Search among crystals of space group Imm2 for a specified value of the minimum direct gap

Calculations with HSE06@PBE in GPAW are used to find, among 10 crystals of space group Imm2, a crystal whose minimum direct gap equals 5.089 eV to within 0.200 eV. Only one candidate is calculated at a time. Prior to these calculations, all structures had been relaxed with r2SCAN.

The table below summarizes the mean atomic mass of each candidate, which does not need to be calculated.

| candidate | mean atomic mass (u) |
|---|---|
| Cd5Te4Se | 115 |
| SrCaHf2O6 | 58 |
| NaLaSn2O6 | 50 |
| Mg2SiH2O5 | 16 |
| B3P2N | 18 |
| Zn5SeS4 | 53 |
| HfWSi2O8 | 46 |
| Cd4HgTe5 | 129 |
| Si3Sn2O10 | 32 |
| K4HfCS6 | 45 |

Among crystals of space group Imm2, earlier results indicate that the minimum direct gap is mostly smaller where the mean atomic mass is higher. This trend was used in selecting candidates. The search is started with NaLaSn2O6, which gives 3.828 eV. With the result below the target, Si3Sn2O10 is selected next for its lower mean atomic mass of 32 u. This yields 5.098 eV. This is within the tolerance of the target, 5.089 eV, and this crystal is therefore identified as the one sought. The search ended after two runs.